# Crystals that contain titanium with a desired mean nearest-neighbour distance

This search identifies, among 13 crystals that contain titanium, a crystal whose mean nearest-neighbour distance equals 2.335 Å within 0.030 Å, calculating one candidate at a time (PBEsol, GPAW 26.7.0).

Each candidate's mean atomic mass is available beforehand:

| candidate | structure | mean atomic mass (u) |
|---|---|---|
| ZrTiTa12 | R-3 | 165 |
| TiSb | NiAs type | 85 |
| TiNb2VSe8 | C2/m | 76 |
| ZrTiN2 | P4/mmm | 42 |
| TiVSi2Ge2 | F222 | 50 |
| TiW | CsCl type | 116 |
| TiCoNi2Si8 | Cmmm | 37 |
| TiNb4AlC2 | P-6m2 | 59 |
| TiBe12 | I4/mmm | 12 |
| NaTiO3 | P4mm | 24 |
| Sr2TiSnO6 | I4/m | 44 |
| Ti2SiGe | Pmc2_1 | 49 |
| TiO2 | P4_2/nmc | 27 |

Among crystals that contain titanium, a higher mean atomic mass has mostly gone with a larger mean nearest-neighbour distance in earlier results, and this guides the search.

We start with TiBe12, whose mean nearest-neighbour distance comes out as 2.162 Å. Too low. A higher mean atomic mass is needed, so TiCoNi2Si8 (mean atomic mass 37 u) is calculated, giving 2.344 Å. With this result, the crystal matching 2.335 Å is found.